## Searching crystals that contain calcium for a given effective electron mass

I wanted one of 15 crystals that contain calcium with an effective electron mass of 0.21 mₑ, within 0.02 mₑ. The candidates were calculated one by one with PBEsol in GPAW 26.7.0. Here is the minimum direct gap for each candidate, taken from earlier calculations:

```
candidate           minimum direct gap (eV)
SrCaH4 (Pmc2_1)                       3.608
CaCN2 (R-3m)                          4.296
Ca2TiSnO6 (I4/m)                      3.206
CaF2 (fluorite)                       7.474
Ca2MgS3 (P-3m1)                       3.222
CaMg3H8 (Immm)                        3.172
SrCaO2 (P-6m2)                        3.295
Ca2ZnH6 (I4/mmm)                      1.980
CaZrAl2O6 (P4/mmm)                    2.403
Ca2ZrSnO6 (P4/mmm)                    3.165
Ca3SbCl3 (Pm-3m)                      1.687
CaCdO2 (P-3m1)                        1.427
CaBr2 (Pnnm)                          4.503
Ca2TiSnO6 (Amm2)                      3.586
CaPbSe2 (R-3m)                        1.247
```

Looking at earlier results for crystals that contain calcium, those with a larger minimum direct gap tend to have a larger effective electron mass. I used that to pick candidates. The first candidate is Ca2ZnH6, and its effective electron mass comes out at 0.45 mₑ. Too high. Moving to a smaller minimum direct gap, the next candidate is CaCdO2 (1.427 eV), which gives 0.29 mₑ. Since the result is above the target, I picked a crystal with a smaller minimum direct gap, CaPbSe2 with 1.247 eV, and got 0.20 mₑ. CaPbSe2 comes out at 0.20 mₑ, which is close enough to 0.21 mₑ. The search took three runs.